Search for the thickness of a film with (11-20) faces that gives ZnO (wurtzite) a target band gap

For ZnO (wurtzite), the thickness of a film with (11-20) faces is varied until the band gap equals 1.204 eV within 0.020 eV. All runs use LDA in Quantum ESPRESSO 7.5. Structures were relaxed beforehand with PBE, not with the method used here. Runs are restricted to the settings 4.9, 6.6, 8.2 and 9.9 Å.

At 6.6 Å, the first result is 1.413 eV. Too high. Since one run does not show which way to go, 8.2 Å is tried next and gives 1.281 eV. The step went the right way and fell short, so 9.9 Å is tried next. It gives 1.196 eV. The target of 1.204 eV is met within the tolerance. The search is complete after three runs.